Which thickness of a film with (10-10) faces brings the density of states near the Fermi level of Mo3P2C (R32) to 0.55 states/eV per atom, give or take 0.01 states/eV per atom? Runs with r2SCAN in the unnamed code settle it. These calculations start from structures that had already been relaxed with PBEsol. The available runs cover 4.7, 6.2, 7.8 and 9.4 Å and nothing in between.

At 4.7 Å, the first calculation yields 0.61 states/eV per atom.

The search began at one boundary of the settings, where the value proved too high. Moving to the only side left, it tries 7.8 Å and finds 0.55 states/eV per atom.

This lies close enough to the target to end the search.